## Finding the share of Ti replaced by Sn at which TiO2 (P6_222) reaches a target density

Finding the share of Ti replaced by Sn at which the density of TiO2 (P6_222) is 2.66 g/cm³, within 0.07 g/cm³, took several PBE calculations in VASP 6.6.1, which I describe below. Bear in mind that the calculations can be set up at 0, 33.3, 66.7 and 100 % and at no other settings.

The first run, at 66.7 %, gave 3.14 g/cm³. This was above the target, but with only one run I could not tell which direction to take, so I tried 100 % next and got 3.58 g/cm³. From a linear estimate based on the last two runs, the target should lie near 30 %, so I went to the nearest available setting, 33.3 %, and got 2.68 g/cm³. This run, at 33.3 %, gave 2.68 g/cm³, which is close enough to 2.66 g/cm³, and so three runs were enough.